Among 12 films that contain iron, I searched for one with a net spin moment per atom of 1.02 μB, within 0.04 μB. The calculations used LDA in CP2K, one candidate per run. The structures were not relaxed with the method used here. That step was done with PBEsol.

I looked up the density of states near the Fermi level for each candidate in earlier calculations. The table below lists them.

```
candidate	crystal structure	film	DOS within 0.2 eV of the Fermi level (states/eV per atom)
AlFe3(111)	Cu3Au type	4.2 Å	1.11
Mn2Fe3(100)	C2/m	5.7 Å	1.45
MnFeGe2(100)	P2_1	4.6 Å	0.72
GaFe3(110)	Fm-3m	4.0 Å	1.02
Fe2B(101)	I4/mcm	6.4 Å	0.79
MgFe2O3(001)	I4/mmm	6.4 Å	0.82
FeB(001)	Pnma	4.0 Å	0.38
FeNi(100)	C2/m	4.1 Å	1.18
Fe5Ge3Sn2(10-10)	–	7 Å, Sn at the surface	0.83
Fe3Ge2(11-20)	P-6m2	3.9 Å	1.06
FeGe(001)	P2_13	4.6 Å	0.86
AlFe2B2(100)	Cmmm	5.8 Å	0.82
```

Among films that contain iron, a higher density of states near the Fermi level mostly goes with a larger net spin moment per atom. That is what earlier results show. It guided my choice here.

I started with Fe2B(101), which gives 1.41 μB.

Too high, so I picked MnFeGe2(100), whose density of states near the Fermi level is lower at 0.72 states/eV per atom. Its result is 1.22 μB.

The value is too high. Next came FeB(001), with a lower density of states near the Fermi level of 0.38 states/eV per atom. That gives 1.00 μB.

So this is the crystal that meets 1.02 μB.